The aim was a lattice parameter a of 6.46 Å for HgSe (zinc blende), to within 0.02 Å, by adjusting the share of Se replaced by Te. The calculations used PET-OMat-S+D3(BJ) in UPET. No settings other than 0, 25, 50, 75 and 100 % can be used for the runs.

At 25 %, the calculation gives 6.28 Å. The value is below the target. Since one point does not indicate the direction, I tried 50 % next, which gave 6.37 Å. Linearly, the target would be reached at about 75 %. The nearest setting available is 75 %, and it yields 6.46 Å. The result is within the tolerance, which ends the search after three runs.